In this example we search 8 crystals that contain gallium for one with a formation energy of -0.25 eV/atom, within 0.02 eV/atom. Each candidate's formation energy is calculated in turn with PET-OMAD-S in UPET.

Earlier calculations give the volume per atom for every candidate, as shown here.

| candidate | volume per atom (Å³) |
|---|---|
| Al3Ga2Sb4As (R3m) | 27.6 |
| Sc2GaInN4 (Fmmm) | 11.1 |
| Ga5InSb5As (Cm) | 28.4 |
| Ga5InAs4N2 (Pm) | 19.2 |
| Ga4Bi2SbP (I-42m) | 27.5 |
| Ga2In2AsP3 (R3m) | 23.4 |
| GaAgHg2S4 (Pmn2_1) | 23.1 |
| GaTlS2 (I4/mcm) | 22.9 |

Earlier results for crystals that contain gallium show that those with a larger volume per atom mostly have a higher formation energy. We use this to guide our choice. We start with Ga5InSb5As, whose formation energy comes out as -0.13 eV/atom. Too high. Following the rule of thumb, we move to a smaller volume per atom and try Ga4Bi2SbP (27.5 Å³), which gives -0.06 eV/atom. The result for Ga4Bi2SbP has moved away from the target, against the rule of thumb, so volume per atom is not all that counts. We carry on with the search. Since the value is too high, we look for a smaller volume per atom. Ga2In2AsP3 has 23.4 Å³, and its result is -0.25 eV/atom. That falls within the tolerance, so the search among the crystals is complete.